Matching a required density within crystals of space group P3m1 that contain molybdenum

I am looking for a crystal among 10 crystals of space group P3m1 that contain molybdenum whose density is 12.4 g/cm³, give or take 0.2 g/cm³. Each candidate is calculated separately with SevenNet-l3i5 in SevenNet 0.13.0. For each candidate I already have the mean atomic mass:

```
candidate  mean atomic mass (u)
NbMo3CN3                     54
Ta2WMoP4                     96
HfMoCN                       75
TiMoCN                       42
HfNbMo2N4                    65
TaW2MoCN3                    87
TaMoCN                       76
ZrMoCN                       53
TiMoC                        52
Zr3VMo2N6                    50
```

I picked the candidate using earlier results for crystals of space group P3m1 that contain molybdenum, where the density is mostly higher when the mean atomic mass is higher.

For HfMoCN, the first candidate, I get 11.0 g/cm³.

The value lies below the target, which points to a higher mean atomic mass. The next candidate is TaW2MoCN3, with 87 u, and it yields 13.8 g/cm³.

Linear estimate from the last two results: a mean atomic mass of about 81 u. Nearest remaining candidate: TaMoCN, with 76 u. Result: 11.4 g/cm³.

I am closing this search without a match after three runs. To reach 12.4 g/cm³, the results and the search rule put the required mean atomic mass between 76 u and 87 u, and I have no untried candidate in that interval. The nearest result came from TaMoCN, with 11.4 g/cm³.